Using Quantum ESPRESSO with PBE+D3(BJ), runs at several settings were made to find the number of layers at which the band gap of SnSe2 (CdI2 type) is 0.555 eV, within 0.010 eV. Only the settings 1, 2, 3 and 4 layers were available for the runs.

At 3 layers, the first calculation gives 0.641 eV. Since the value is too high and a single run cannot tell which direction to move in, a second run at 4 layers was needed, and it gives 0.551 eV. Finally, 4 layers gives 0.551 eV, meeting the target of 0.555 eV after two runs.